### Selecting among crystals of space group R3m that contain arsenic by band gap

Which of 9 crystals of space group R3m that contain arsenic has a band gap of 0.526 eV, within 0.030 eV? To answer this, the candidates are calculated one at a time with r2SCAN+rVV10 in VASP. The crystal structures had been relaxed with PBEsol before these calculations.

The table below lists the mean atomic mass of each candidate. These values are already known.

```
candidate,mean atomic mass (u)
In5As2P3,82
Ca3AsPO8,27
Ga2In2As3P,78
BiSb6As,127
RuPbAs2,115
BePbAs2,92
Al2SbAs,63
Ga3BAs4,65
Sn6BiAs,125
```

For crystals of space group R3m that contain arsenic, a higher mean atomic mass mostly goes with a smaller band gap. The search uses this as a guide.

The search begins with In5As2P3, which gives 0.594 eV. This is too high. So the next candidate should have a higher mean atomic mass. It is RuPbAs2, with a mean atomic mass of 115 u. It gives 0.000 eV. A linear estimate from the last two results places the target near a mean atomic mass of 86 u. The closest remaining candidate is BePbAs2 (92 u). It gives 0.000 eV. No crystal met the target. The search rule and the computed values together suggest a mean atomic mass of 82 u to 92 u. Every untried candidate lies outside this range. In total, three runs were made. The closest result was 0.594 eV, obtained for In5As2P3.